Search for a wanted volume per atom among crystals of three elements

Which of 8 crystals of three elements has a volume per atom of 10.85 Å³, within 0.50 Å³? To answer this, the volume per atom is calculated with WC in GPAW for one candidate after another. The table below lists the mean atomic mass of each candidate, which is already known.

```
candidate,structure,mean atomic mass (u)
CaIn2As2,P6_3/mmc,83.9
NbRhSi,half-Heusler,74.6
Ti2CuW,P4/mmm,85.8
Mn3AlC,Pm-3m,40.8
HgZnTe2,P-4m2,130.3
TiTaAl2,I4/mmm,70.7
In3As2P,P3m1,87.5
LaLuO3,P3m1,72.4
```

Earlier results for crystals of three elements show that those with a higher mean atomic mass mostly have a larger volume per atom. This guides the choice of candidates. We start with LaLuO3, which gives 14.33 Å³. This is too high, so the next candidate has a lower mean atomic mass: TiTaAl2, whose mean atomic mass is 70.7 u. It gives 16.04 Å³. The result for TiTaAl2 moved away from the target, against the rule of thumb, so the mean atomic mass does not settle the matter on its own. The search continues. Since the value is too high, the next choice is Mn3AlC, with a lower mean atomic mass of 40.8 u. The result is 10.74 Å³. This crystal meets the requirement, and the search ends here.